# Finding the strain along [111] under uniaxial stress that gives PbSe (rock salt) a chosen mean nearest-neighbour distance

The question is which strain along [111] under uniaxial stress brings the mean nearest-neighbour distance of PbSe (rock salt) to 3.1091 Å, within 0.0005 Å. Calculations with PBE in VASP answer it. Runs are possible only at -3, -2, -1 and 0 %.

At -2 %, the first result is 3.1028 Å.
So far the result is too low. Since stretching a crystal usually moves its atoms apart, the next setting is -1 %. It gave 3.1058 Å.
A straight line through the last two runs reaches the target near +0.1 %. The nearest available setting is 0 %. It gives 3.1091 Å.
This is close enough to 3.1091 Å. The search is complete.

The runs are collected below. They are listed in the order they were carried out.

| strain (%) | mean nearest-neighbour distance (Å) |
|---|---|
| -2 | 3.1028 |
| -1 | 3.1058 |
| 0 | 3.1091 |